### Finding the share of Al replaced by Ga that gives InAlSb2 (P-4m2) a chosen density

The task: find the share of Al replaced by Ga at which InAlSb2 (P-4m2) has a density of 5.331 g/cm³, give or take 0.030 g/cm³. Calculations with PBEsol, run in VASP, will answer it. Before you choose, check which settings are available. The calculations exist only for 0, 25, 50, 75 and 100 %.

Starting at 100 %, the result is 5.634 g/cm³.

With the first run at the end of the range and its value too high, the settings on one side are all that is left. The run with 50 % gives 5.330 g/cm³.

That is within the tolerance of the target, so the search is finished.

An interpolation between the runs suggests that exactly 5.331 g/cm³ lies at about 50.2 %.